# Picking a crystal by its ionisation energy: a look at films with (001) faces

Among 14 films with (001) faces, we calculate the ionisation energy of one candidate at a time with r2SCAN in the unnamed code, looking for one within 0.2 eV of 6.4 eV. The band gap of every candidate is known from previous calculations. Here they are:

| candidate | crystal structure | film | band gap (eV) |
|---|---|---|---|
| NbGaO4(001) | P2/c | 4.9 Å | 3.083 |
| InSb(001) | Pa-3 | 11.9 Å | 0.404 |
| LaBiO4(001) | C2/c | 6.2 Å | 1.244 |
| BaO2(001) | I4/mmm | 10.3 Å | 2.838 |
| NaMgF3(001) | Pnma | 10.7 Å | 6.844 |
| RuS2(001) | Pa-3 | 5.6 Å | 1.115 |
| NaIO4(001) | I4_1/a | 11.4 Å | 2.817 |
| TiO2(001) | Pnma | 13.6 Å | 3.081 |
| InCl(001) | Cmcm | 6.8 Å | 2.313 |
| HfTiO4(001) | P2/c | 10.3 Å | 2.646 |
| FeAsSe(001) | P2_1/c | 10.8 Å | 0.156 |
| Al2Ga2GeO8(001) | C2/m | 15.2 Å | 2.151 |
| ZnSb(001) | Pbca | 12.1 Å | 0.495 |
| RbCl(001) | rock salt | 16.7 Å | 5.475 |

The choice is guided by a pattern seen earlier in films with (001) faces. Those whose band gap is larger mostly have a higher ionisation energy.

1. The first candidate is LaBiO4(001), with an ionisation energy of 5.7 eV.
2. That falls short of the target, which points to a larger band gap. The choice is InCl(001), with a band gap of 2.313 eV, and it comes out at 5.4 eV.
3. So InCl(001) went the wrong way. The rule of thumb does not always hold, and the band gap is only part of the picture. Since the value falls short, we look for a larger band gap and choose NbGaO4(001), with 3.083 eV. Its result is 7.3 eV.
4. Drawing a straight line through the last two points suggests a band gap of roughly 2.718 eV. The nearest remaining candidate is HfTiO4(001) (2.646 eV), which gives 6.3 eV.

This is the crystal we were looking for.